At which strain along [11-20] under uniaxial stress does the transverse strain of Ge3Sn (R3m) come to -0.338 %, within 0.070 %? This is determined below with PBE in GPAW 26.7.0. The settings considered here are restricted to -3, -1.5, +1.5 and +3 %.

The search is begun at +3 %, where -0.670 % is found. It is known that a crystal that is stretched in one direction usually shrinks across it. With the current value too low, the calculation was therefore repeated at -1.5 %, which yielded 0.345 %. A linear estimate from the last two runs places the target near +1.5 %. The closest setting available is +1.5 %, and it yields -0.339 %. The result is therefore sufficiently close to the target of -0.338 %, and no further runs were needed.